For CuSn (NiAs type), the biaxial strain in the (0001) plane is varied until the density equals 7.838 g/cm³ within 0.010 g/cm³. All runs use SevenNet-l3i5 in SevenNet 0.13.0. Runs are restricted to the settings -1.2, 0, +1.2 and +2.4 %.

The first run is made at +2.4 %. Result: 7.640 g/cm³. So far the result is too low. It is known that stretching a crystal usually lowers its density. The next setting was therefore 0 %, which gave 7.842 g/cm³. This is close enough to the target. The search was completed in two runs. By interpolation, the exact target of 7.838 g/cm³ corresponds to about +0.05 %.